It was to be determined which of 10 crystals that contain selenium has a maximum zone-centre phonon frequency without LO shift of 212.7 cm⁻¹ within 10.0 cm⁻¹. Candidates were calculated one after the other using CP2K 2026.2 at the PBE+D4 level. For all candidates, the mean atomic mass was known beforehand. The values are given below.

| candidate | mean atomic mass (u) |
|---|---|
| Bi2Sb2Te3Se3 (Pm) | 128.12 |
| CdSe (zinc blende) | 95.69 |
| Bi4Te2Se3S (C2/m) | 136.01 |
| CdSe (wurtzite) | 95.69 |
| Al2SeS (P-6m2) | 41.25 |
| InAgSe2 (I-42d) | 95.16 |
| Sb2Te2Se (R-3m) | 115.54 |
| Li4SeS (R-3m) | 23.13 |
| GaInSe2 (P-6m2) | 85.62 |
| CuSe (P4_2/mmc) | 71.26 |

Among crystals that contain selenium, a higher mean atomic mass has mostly been found together with a lower maximum zone-centre phonon frequency without LO shift in earlier results. The choice of the next candidate is guided by this. For Bi2Sb2Te3Se3, calculated first, the result was 178.5 cm⁻¹. A result below the target was obtained, so Sb2Te2Se was selected, having a lower mean atomic mass of 115.54 u. The calculation gave 180.7 cm⁻¹. Since the last result was too low, a candidate with a lower mean atomic mass was taken. For CdSe (zinc blende) (95.69 u), 169.2 cm⁻¹ was obtained. Contrary to the rule of thumb, the result for CdSe (zinc blende) departed from the target. The mean atomic mass alone is thus insufficient as a guide, and the search was continued. A result below the target was obtained, so GaInSe2 was selected, having a lower mean atomic mass of 85.62 u. The calculation gave 280.0 cm⁻¹. A linear estimate from the last two results indicated a mean atomic mass of about 91.74 u. The nearest remaining candidate, InAgSe2 (95.16 u), yielded 206.0 cm⁻¹. This crystal is therefore the one that was sought, and the search is ended.